At which biaxial strain in the (001) plane does the minimum direct gap of LiCl (rock salt) come to 7.967 eV, within 0.020 eV? We determine this with HSE06 in VASP 6.6.1. The crystal structures come from an earlier relaxation with PBEsol. The available settings are -2, -1, 0, +1 and +2 %, and no others.

A first calculation at -1 % gives 8.030 eV. This lies above the target, and a single run does not show which way to go, so we make a second run at +1 %, which gives 7.874 eV. A straight line through the last two runs reaches the target at about -0.2 %. The nearest available setting is 0 %, and it gives 7.976 eV. This lies within the tolerance of the target, so the search ends.